### A search among crystals of space group Cc that contain nitrogen for a chosen band gap

In this section I look among 12 crystals of space group Cc that contain nitrogen for one whose band gap is 3.11 eV, to within 0.10 eV. Each candidate was calculated in turn with PBE, using the unnamed code. From earlier calculations, the mean nearest-neighbour distance of each candidate is already known. I list these values in the following table.

| candidate | mean nearest-neighbour distance (Å) |
|---|---|
| Si2GeN4 | 1.763 |
| ZrHf3N2 | 2.240 |
| Si2PbN4 | 1.791 |
| HfSi2N4 | 1.769 |
| Hf3RuN2 | 2.170 |
| ScAlInN3 | 1.987 |
| Hf3MoN2 | 2.189 |
| SiGeN2O | 1.708 |
| HfTiN2O | 1.963 |
| ZrSi2N4 | 1.772 |
| Hf3TiN2 | 2.171 |
| LaPd3I2N2 | 2.220 |

For crystals of space group Cc that contain nitrogen, previous results indicate that the band gap is mostly smaller when the mean nearest-neighbour distance is larger. This tells me which candidate to take next.

1. For HfTiN2O, the first candidate, I obtain 1.77 eV.
2. Since the value falls short of the target, the next candidate should have a smaller mean nearest-neighbour distance. I chose HfSi2N4 (1.769 Å) and obtained 1.88 eV.
3. This is too low, so I turned to a crystal with a smaller mean nearest-neighbour distance: SiGeN2O, whose mean nearest-neighbour distance is 1.708 Å. It gives 3.48 eV.
4. From the last two results, a linear estimate gives a mean nearest-neighbour distance of about 1.722 Å for the target. The candidate left with the closest mean nearest-neighbour distance is Si2GeN4 (1.763 Å), and it gives 3.18 eV.

That matches the target of 3.11 eV, and the search among the crystals is complete.